**Searching crystals of two elements for a chosen maximum zone-centre phonon frequency without LO shift**

We look for a crystal among 13 crystals of two elements with a maximum zone-centre phonon frequency without LO shift of 177.8 cm⁻¹. A deviation of up to 20.0 cm⁻¹ is accepted. Each candidate is calculated separately with GPAW 26.7.0 at the revPBE level.

Earlier calculations cover the mean nearest-neighbour distance of each candidate. The values are collected in this table.

```
candidate    structure  mean nearest-neighbour distance (Å)
GePb       zinc blende                                 2.81
AlPd         CsCl type                                 2.68
TaN          rock salt                                 2.22
ZrO2          fluorite                                 2.22
AlSb       zinc blende                                 2.71
GaN        zinc blende                                 2.00
BSb        zinc blende                                 2.29
MgF2          fluorite                                 2.19
ScF3         ReO3 type                                 2.05
GaSb       zinc blende                                 2.71
InSb       zinc blende                                 2.89
Si7Sn            P-43m                                 2.43
InF3         ReO3 type                                 2.11
```

In earlier results for crystals of two elements, candidates whose mean nearest-neighbour distance is larger mostly have a maximum zone-centre phonon frequency without LO shift that is lower. We rely on this when choosing.

For AlPd, the first candidate, we get 220.7 cm⁻¹.

Too high. We move to a larger mean nearest-neighbour distance and try GePb (2.81 Å). The result is 164.5 cm⁻¹.

This is the crystal the search was after. It took two runs to find it.